Using VASP 6.6.1 and AM05, a series of runs was performed on BaClF (P4/nmm) to locate the strain along [110] under uniaxial stress at which its volume per atom equals 23.55 Å³ within 0.01 Å³. The setting may take the values -0.5, 0, +0.5 and +1 % and no others.

The search begins at 0 %, where the result is 23.50 Å³. So far the value is too low. It is known that stretching a crystal usually gives it more volume. The search therefore continues with +0.5 %, and the result is 23.54 Å³. As this lies within the tolerance around the target value, 23.55 Å³, the search stops here after two runs.